## Finding the biaxial strain in the (001) plane that gives Al2GaN3 (Cm) a desired band gap

The question here is at which biaxial strain in the (001) plane the band gap of Al2GaN3 (Cm) reaches 3.585 eV, within 0.030 eV. Calculations with r2SCAN in the unnamed code are used to answer it. All structures were first relaxed with PBE and then used as they were. Calculations are available only at the following settings: 0, +1.2, +2.4 and +3.6 %.

We begin at +3.6 % and obtain 3.174 eV.

The opening run was placed at the edge of the range of settings. Its result fell short of the target, which leaves only the settings on one side to explore. Moving to +1.2 % gives 3.576 eV. The result lies within the tolerance of the target value, so no further runs are needed.